### Searching crystals that contain tantalum for a target Fermi velocity

The task is to find, among 11 crystals that contain tantalum, one with a Fermi velocity of 7.0 ×10⁵ m/s within 0.1 ×10⁵ m/s. Candidates are calculated one after another using LDA in GPAW 26.7.0. Each crystal structure was first relaxed with PBE, and the calculations were then performed on the relaxed structures.

For every candidate, the mean atomic mass is already known and is given in the following table.

| candidate | structure | mean atomic mass (u) |
|---|---|---|
| TaVB2 | R-3m | 63.4 |
| TaAlN2 | P-3m1 | 59.0 |
| ZrTaN2 | P3m1 | 75.0 |
| TaNb3 | Fm-3m | 114.9 |
| TaRuC2 | P4/mmm | 76.5 |
| TaW | CsCl type | 182.4 |
| TaNbMo2 | P2/m | 116.4 |
| TaCrCN | Pmm2 | 64.7 |
| Ta2ZnGe | Pmmm | 125.0 |
| HfTaSi2 | Pmmm | 103.9 |
| TaNbP2 | P-6m2 | 84.0 |

Among crystals that contain tantalum, a higher mean atomic mass has mostly gone with a higher Fermi velocity in earlier results. This helps us decide which candidate to try.

The search begins with TaNb3, for which the result is 5.2 ×10⁵ m/s.

The result is below the target, so we move to a crystal with a higher mean atomic mass. We choose TaW (182.4 u), which gives 7.0 ×10⁵ m/s.

That is within the tolerance, so the search ends here after two runs.